The question was which of 10 crystals of space group P3m1 that contain sulfur has a band gap of 0.715 eV, within 0.050 eV. I calculated the band gap one candidate at a time with r2SCAN in GPAW 26.7.0. For each candidate, the formation energy is known from previous calculations:

| candidate | formation energy (eV/atom) |
|---|---|
| ZnCu3S4 | −0.4396 |
| Cd3SeS2 | −0.7921 |
| MgCd2Se2S | −0.9520 |
| Li4Se3S | −1.0179 |
| Cd3Pb3SeS5 | −0.6248 |
| Li4SeS3 | −1.0563 |
| HgPbS2 | −0.3378 |
| MgCd7Se2S6 | −0.9018 |
| Zn2Hg2TeSe2S | −0.4755 |
| Mg4Te2SeS | −1.2719 |

For crystals of space group P3m1 that contain sulfur, previous results suggest that the formation energy and the band gap mostly move in opposite directions. Candidates with a higher formation energy should therefore have a smaller band gap, and I chose on that basis. I started with Li4SeS3, which gave 1.044 eV. Too high, so I picked MgCd2Se2S, whose formation energy of −0.9520 eV/atom is higher. Its result was 0.737 eV. That puts it within the tolerance, so I stopped the search with this crystal.